**Finding the number of layers that gives GaTe (R3m) a target band gap**

For GaTe (R3m) we ask which number of layers gives a band gap of 0.85 eV within 0.06 eV. The answer comes from a series of HSE06@PBE calculations carried out in GPAW. The crystal structures were relaxed beforehand with a different method, PBE+D3(BJ). Keep in mind that runs are possible only at 1, 2, 3 and 4 layers.

The starting run at 2 layers comes out at 1.36 eV.
We are above the target and need a second point to find the direction. At 4 layers the result is 0.86 eV.
With this, we are within the tolerance of the target, and no further runs are needed.